Selection of a crystal by density from crystals of space group Cmcm that contain oxygen

Which of 15 crystals of space group Cmcm that contain oxygen has a density of 1.770 g/cm³, within 0.100 g/cm³? The density is calculated with r2SCAN in the unnamed plane-wave code, one candidate at a time.

For each candidate, the mean atomic mass is known in advance. The table lists it.

| candidate | mean atomic mass (u) |
|---|---|
| SrBiClO2 | 72.81 |
| SrNiSO2 | 42.07 |
| BaMgSO | 52.42 |
| BiPO4 | 50.66 |
| WO3 | 57.96 |
| Zr3N2O3 | 43.71 |
| MgGeO3 | 28.99 |
| LiVFeO4 | 25.39 |
| MoO3 | 35.99 |
| NaLiH4Cl2O2 | 13.69 |
| LiVMnO4 | 25.26 |
| MgSiO3 | 20.08 |
| MgTi2O5 | 25.00 |
| MgSnO3 | 38.20 |
| TiAl2O5 | 22.73 |

The search is guided by earlier results for crystals of space group Cmcm that contain oxygen, in which a higher mean atomic mass mostly came with a higher density.

First, BaMgSO is calculated. Result: 4.255 g/cm³. Since the value is above the target, the search moves to a lower mean atomic mass. MgSiO3, at 20.08 u, yields 4.104 g/cm³. Too high. A crystal with a lower mean atomic mass is chosen, NaLiH4Cl2O2 (13.69 u), and gives 1.819 g/cm³. The search ends with this crystal.